### Locating a target effective electron mass among crystals of space group R-3m that contain selenium

Among 10 crystals of space group R-3m that contain selenium, one with an effective electron mass of 0.403 mₑ, within 0.008 mₑ, is sought. The effective electron mass is calculated for one candidate after another with PBE in FLEUR. All calculations were performed on structures relaxed with PBEsol.

The table below lists the band gap of the candidates as known from earlier calculations.

```
candidate   band gap (eV)
LiSbSe2              0.58
MgPbSe2              0.74
Mg2ZnCdSe4           0.49
SrMgSe2              2.28
Mg3ZnSe4             0.90
CdPbSe2              0.36
NaCrSe2              0.86
MgCdSe2              0.64
Mg2SeS               2.00
MgZnSe2              0.36
```

Among crystals of space group R-3m that contain selenium, a larger effective electron mass is mostly seen where the band gap is larger, according to earlier results. This guides the selection. For LiSbSe2, taken first, the effective electron mass is found to be 0.177 mₑ. As the value is too low, SrMgSe2 is calculated next, its band gap being larger at 2.28 eV. The result is 0.407 mₑ. With this result, the search is concluded. This crystal meets the target.